PET-OMat-S+D3(BJ) calculations in UPET are used to find the biaxial strain in the (001) plane at which the mean nearest-neighbour distance of Ga3AlN4 (Cm) equals 1.9326 Å to within 0.0010 Å. Runs are available at 0, +1, +2 and +3 % and at no other settings.

We begin at 0 % and obtain 1.9244 Å.

The value obtained so far is too low. Since stretching a crystal usually moves its atoms apart, the next run uses +1 %, which gives 1.9323 Å. That is within the tolerance, and the search stops here, after two runs in total.